This part of the report searches for the share of Ga replaced by Al that gives Ga3In3Se4S2 (Cm) a mean nearest-neighbour distance of 2.4864 Å, within 0.0005 Å, based on calculations with SevenNet-l3i5+D3(BJ) in SevenNet 0.13.0. Only the settings 0, 33.3, 66.7 and 100 % were available for the runs.

The first run, at 33.3 %, gives 2.4874 Å.

This value is higher than the target, and to find out which way to go a second run was made at 100 %, which gives 2.4846 Å.

From a linear estimate based on the last two runs, the target should be reached at about 57 %. Running at the nearest available setting, 66.7 %, gives 2.4849 Å.

Neither 33.3 % nor 66.7 % meets the tolerance, although the target of 2.4864 Å lies between their results and the two settings are neighbours. The closest result is 2.4874 Å, from 33.3 %. Drawing a straight line between both results gives about 47 % for the target.